Task: find the pressure at which Al6CuIr (P-6m2) has a lattice parameter c of 7.4185 Å ± 0.0090 Å, using revTPSS in VASP 6.6.1. Calculations are limited to the settings 0, 2.5, 5 and 10 GPa.

A first calculation at 0 GPa yields 7.5948 Å. So far the result is too high, and pressure usually shortens the lattice parameters. The search therefore moves to 2.5 GPa and obtains 7.5469 Å.

A linear estimate based on the last two runs gives about 9.2 GPa. The closest setting available is 10 GPa, with 7.4240 Å. The result is close enough to 7.4185 Å, and the search ends here.